The question is which of 9 crystals that contain hafnium has a refractive index of 2.30. A tolerance of 0.02 is allowed. Each candidate is calculated one at a time with PBEsol in VASP.

From earlier calculations we have the following minimum direct gaps.

```json
[
  {"candidate": "Zr3HfO8", "structure": "P-43m", "minimum direct gap (eV)": 4.16},
  {"candidate": "Li8HfO6", "structure": "R-3", "minimum direct gap (eV)": 5.67},
  {"candidate": "Ca2ZrHfO6", "structure": "P4/mmm", "minimum direct gap (eV)": 3.69},
  {"candidate": "HfO2", "structure": "P3_221", "minimum direct gap (eV)": 4.63},
  {"candidate": "HfTiPb2O6", "structure": "Pmm2", "minimum direct gap (eV)": 2.31},
  {"candidate": "SrHfO3", "structure": "I4/mcm", "minimum direct gap (eV)": 4.15},
  {"candidate": "SrHfO3", "structure": "Amm2", "minimum direct gap (eV)": 4.00},
  {"candidate": "Sr3HfTi2O9", "structure": "P-3m1", "minimum direct gap (eV)": 2.44},
  {"candidate": "Sr2HfO4", "structure": "I4/mmm", "minimum direct gap (eV)": 3.73}
]
```

We limit the rule to crystals that contain hafnium. For these, earlier results show that a larger minimum direct gap mostly means a lower refractive index. The next candidate is chosen accordingly. The search begins with SrHfO3 (I4/mcm). It gives 2.11. The value falls short of the target. We pick a smaller minimum direct gap. Ca2ZrHfO6 has 3.69 eV and yields 2.14. The result lies below the target. So we move to a smaller minimum direct gap. Sr3HfTi2O9, with 2.44 eV, gives 2.36. The search ends without a match. The results so far and the search rule place the wanted crystal at a minimum direct gap between 2.44 eV and 3.69 eV. None of the untried candidates lies in that range. The closest result is that of Sr3HfTi2O9, at 2.36.